For ScAg (CsCl type), we search for the thickness of a film with (110) faces that yields a density of states near the Fermi level of 1.21 states/eV per atom within 0.01 states/eV per atom, running PBEsol calculations in VASP. Runs are available at 4.8, 7.2, 9.6 and 12 Å and at no other settings.

The first run, at 12 Å, gives 0.99 states/eV per atom.

The initial run, at the extreme setting, undershoots. Since nothing lies further out, the search continues inward with 7.2 Å, which returns 1.21 states/eV per atom. This is within the tolerance of the target value, so the search ends.